**Tuning the in-plane stress of Ag (fcc) by biaxial strain in the (110) plane**

The task is to find the biaxial strain in the (110) plane at which the in-plane stress of Ag (fcc) reaches -2.514 GPa, within 0.200 GPa. This is determined by calculations with r2SCAN in GPAW. Calculations are available only at the following settings: -1.5, -0.75, +0.75 and +1.5 %.

The search starts at +0.75 %, with a result of 1.056 GPa. The last value is too high. Because more stretching needs more tensile stress, the search moves to -0.75 %. The result there is -1.214 GPa.

The linear estimate is -1.61 %. The next run is therefore at -1.5 %, and it gives -2.561 GPa. This is within the tolerance, and the search ends.